We search 8 crystals of space group P1 for a band gap of 2.792 eV, within 0.100 eV, running PBEsol in VASP on a single candidate at each step. A relaxation with PBE precedes these calculations and supplies the crystal structures. We already know the mean atomic mass of each candidate. The values follow.

<table>
<tr><th>candidate</th><th>mean atomic mass (u)</th></tr>
<tr><td>Ga7Sb3As3P</td><td>79</td></tr>
<tr><td>SiGe3N4O2</td><td>33</td></tr>
<tr><td>Na3LiFe4Se8</td><td>58</td></tr>
<tr><td>Na3LiFe4S8</td><td>35</td></tr>
<tr><td>In7Sb3As3P</td><td>102</td></tr>
<tr><td>Na3LiFe4O8</td><td>27</td></tr>
<tr><td>Mg2ZnCdTe4</td><td>92</td></tr>
<tr><td>NbVZnCdO7</td><td>39</td></tr>
</table>

Earlier results for crystals of space group P1 show that those with a higher mean atomic mass mostly have a smaller band gap. This guides the choice of the next candidate.

A calculation on In7Sb3As3P opens the search and returns 0.000 eV.

To bring the result up toward the target, we choose a lower mean atomic mass: SiGe3N4O2 with 33 u, giving 3.033 eV.

A linear estimate from the last two results points to a mean atomic mass near 38 u. The closest remaining candidate is NbVZnCdO7, at 39 u, and it yields 2.807 eV.

This meets the target of 2.792 eV, and the search stops after three runs.